We want to find, among 15 crystals that contain zinc, one whose elastic constant C12 is 56.0 GPa to within 4.0 GPa. Each candidate is calculated in turn with PET-OMat-S in UPET.

Below is the volume per atom of every candidate as obtained in earlier calculations.

\begin{tabular}{lrr}
\hline
candidate & structure & volume per atom (Å³) \\
\hline
LaMg2Zn2 & I4/mmm & 23.164 \\
MgZn2Ag & Heusler & 16.663 \\
Zn4TeSe3 & P-43m & 25.085 \\
ZnCdTe2 & P3m1 & 32.886 \\
Mg5Zn3Se7S & R3m & 25.186 \\
HfZn & CsCl type & 17.985 \\
Zn2CrFe & P4/mmm & 13.487 \\
Zn2GeSnAs4 & I-4 & 24.936 \\
ZnGeN2 & R-3m & 9.852 \\
Zn2Ge & antifluorite & 18.456 \\
ZnCdSe2 & P3m1 & 26.707 \\
Zn2Cd4Se3S3 & P3m1 & 25.919 \\
BaZn2Ni & R3m & 23.148 \\
Zn2CdO3 & P6\_3mc & 13.840 \\
ZnCo6P4 & P-6m2 & 11.269 \\
\hline
\end{tabular}

The choice is guided by a pattern seen in earlier results for crystals that contain zinc: a larger volume per atom mostly comes with a lower elastic constant C12.

Starting with Mg5Zn3Se7S, the elastic constant C12 is 35.7 GPa. Below target. A candidate with a smaller volume per atom is taken: LaMg2Zn2, volume per atom = 23.164 Å³, giving 57.2 GPa. This is the crystal we were looking for, so the search ends here, after two runs.